Aim: find the pressure at which the maximum zone-centre phonon frequency without LO shift of CO2 (P4_2/mnm) reaches 2442.5 cm⁻¹, within 0.6 cm⁻¹. Calculations with HSE06+D3 in VASP answer this. Only the settings 0, 1, 2 and 4 GPa can be computed.

First run at 0 GPa. Result: 2431.3 cm⁻¹. The first run used a setting at one end of the range. Its value was too low. Only settings on one side remain. The next run uses 2 GPa. It gives 2436.1 cm⁻¹.

A linear estimate from the last two runs gives about 4.7 GPa. The run is made at 4 GPa, the nearest setting. Result: 2442.5 cm⁻¹. The result is close enough to the target. No further run is needed.